## A crystal of required elastic constant C44, sought among crystals of four elements

The 10 crystals of four elements considered here are calculated one at a time with PBE in the unnamed code, until one gives an elastic constant C44 of 15.16 GPa within 3.00 GPa.

For each candidate, the mean nearest-neighbour distance has already been calculated. The values are as follows.

```
candidate   structure  mean nearest-neighbour distance (Å)
AlBPN            P3m1                               1.7769
Y2ScAlN4       I4/mmm                               2.2790
Sr2ZrVO6       P4/mmm                               2.1381
AlGaIn2O6       P-6m2                               1.9838
ZnHgSeS          P3m1                               2.4485
NbRuPb2O6      P4/mmm                               2.1476
AlGa2In2P5      I-4m2                               2.4472
LaTi2AgO6      P4/mmm                               2.1016
InBSbP            R3m                               2.2088
GaInHgTe4         I-4                               2.7300
```

In earlier results for crystals of four elements, those with a larger mean nearest-neighbour distance have mostly shown a lower elastic constant C44. The search makes use of this. For InBSbP, the first candidate, the elastic constant C44 comes out at 36.02 GPa. The value lies above the target, so Y2ScAlN4, whose mean nearest-neighbour distance of 2.2790 Å is larger, is calculated next, giving 138.51 GPa. Y2ScAlN4 does not follow the expected tendency: its result moves away from the target, so factors other than the mean nearest-neighbour distance play a part. With the result above the target, ZnHgSeS follows, having a mean nearest-neighbour distance of 2.4485 Å, which is larger. Its result is 17.20 GPa. As the value meets the target of 15.16 GPa within the tolerance, the search ends with this crystal.